Goal: a density of 5.566 g/cm³ (tolerance 0.007 g/cm³) for Ge2Sn3C (I-4m2), by adjusting the biaxial strain in the (001) plane. Method: PBE in VASP. My runs are restricted to a fixed set of settings, namely 0, +0.75, +1.5 and +2.25 %.

I started at 0 % and obtained 5.697 g/cm³. The value so far is too high. Since stretching a crystal usually lowers its density, I moved to +0.75 %, which gave 5.651 g/cm³. The linear estimate from the two latest runs is +2.14 %. Taking the nearest setting, +2.25 %, I obtained 5.565 g/cm³. The result lies within the tolerance of the target, so no further runs are needed.